Using SevenNet at the SevenNet-0 level, we looked for a crystal among 11 crystals of 5 elements whose bulk modulus is 145.1 GPa, within 6.0 GPa, one calculation at a time.

The table gives the volume per atom of each candidate, taken from earlier calculations.

```
candidate            volume per atom (Å³)
Ti2Al5CoCuIr (Pm)                    14.3
Cd10Hg2Te10SeS (P1)                  35.0
ZrHfTiSiO8 (P2)                      12.3
ZnCd3HgTe4Se (C222)                  33.7
Al5CoCuIrRu2 (Pm)                    13.1
CsRbPdIBr5 (Imm2)                    36.9
ScFeBiSbO6 (R3)                      13.7
BaSrHfSnO6 (R-3m)                    14.4
La2Sc4GaInN8 (Cmmm)                  13.2
BaSrHfTiO6 (F-43m)                   13.6
Be2SiGeAs2P2 (P1)                    18.4
```

Earlier results for crystals of 5 elements suggest that the bulk modulus is mostly lower where the volume per atom is larger, and the search uses this as a guide.

The search starts with BaSrHfTiO6, giving 165.6 GPa.

Above the target, hence a larger volume per atom: Be2SiGeAs2P2, with 18.4 Å³, gives 68.7 GPa.

A linear estimate from the last two points suggests a volume per atom near 14.6 Å³. The closest remaining candidate is BaSrHfSnO6, at 14.4 Å³, giving 149.2 GPa.

This is the crystal sought, so the search ends here.